Search over strain along [001] under uniaxial stress for a target transverse strain in Ni3Si2Ge (Pm)

The strain along [001] under uniaxial stress is sought at which Ni3Si2Ge (Pm) has a transverse strain of 0.976 % (tolerance 0.090 %). Runs are done with SevenNet-0 in SevenNet 0.13.0. Only -2, -1, +1 and +2 % are available as settings for the runs.

The initial calculation is made at -1 % and returns 0.472 %. The result so far is too low, and a crystal that is stretched in one direction usually shrinks across it. On that basis the search continues with -2 %, which returns 0.959 %. This agrees with the target within tolerance, which ends the search.